### A target effective hole mass among crystals that contain lead

Out of 10 crystals that contain lead, one is sought whose effective hole mass equals 0.22 mₑ within 0.05 mₑ. The effective hole mass is computed candidate by candidate with rev-vdW-DF2 in VASP.

The starting point is the minimum direct gap of each candidate, taken from earlier calculations. The table lists them.

| candidate | structure | minimum direct gap (eV) |
|---|---|---|
| ZnPbNCl | P3m1 | 1.70 |
| GePbO2 | Pc | 2.34 |
| Pb2SeS | Amm2 | 0.89 |
| SnPb3Br8 | P-6m2 | 2.59 |
| MgPbSe2 | Cm | 0.98 |
| ZnPbSe2 | Cm | 0.99 |
| Zn3PbO4 | R3m | 0.94 |
| Sn3PbO4 | Cm | 1.53 |
| BePbS2 | P-6m2 | 0.81 |
| BePb4Se4S | I4mm | 0.75 |

Earlier results for crystals that contain lead show that a larger minimum direct gap mostly goes with a larger effective hole mass. This trend guides the choice of candidates.

First, ZnPbSe2 is examined. Its effective hole mass is 0.29 mₑ. This result is too high. A crystal with a smaller minimum direct gap is taken next. This is Pb2SeS, with a minimum direct gap of 0.89 eV, and it gives 0.22 mₑ. This crystal meets the target of 0.22 mₑ within the tolerance. Two runs were needed in total.